The task is to find, among 12 crystals of space group P2_12_12_1, a crystal with a minimum direct gap of 0.6 eV, within 0.1 eV. We calculate the minimum direct gap for one candidate after another, with PBEsol in VASP. The following table shows the mean atomic mass for all candidates, taken as known.

```
candidate,mean atomic mass (u)
La2WO6,62.0
HfTiO4,48.4
SiO2,20.0
YAgSe2,88.7
Rb2PbO2,82.0
TeO2,53.2
GeF2,36.9
Na2SnO2,39.3
TiSnO4,38.4
ScAgSe2,77.7
SnF2,52.2
NaAs,49.0
```

Earlier results for crystals of space group P2_12_12_1 show that those with a higher mean atomic mass mostly have a smaller minimum direct gap. We use this to guide the choice of candidates.

The first candidate is HfTiO4, and its minimum direct gap comes out as 2.6 eV.

Since the value is too high, the next candidate should have a higher mean atomic mass. We take ScAgSe2, with 77.7 u, which gives 0.6 eV.

Since this falls within the tolerance, this crystal is the answer, found after two runs.